The aim here is to find the biaxial strain in the (001) plane at which ZnO (rock salt) has a volume per atom of 10.16 Å³, to within 0.01 Å³. The runs were done with PBE in SIESTA. Calculations are available only at the following settings: -1, -0.5, 0, +0.5 and +1 %.

Starting from 0 %, the first result is 10.07 Å³.

The value so far is too low. Since stretching a crystal usually gives it more volume, the next setting to try is +0.5 %, which gives 10.11 Å³.

A straight line through the last two runs reaches the target at about +1.13 %. The nearest available setting is +1 %, which gives 10.16 Å³.

The search is finished: the result lies within the tolerance, reached in three runs.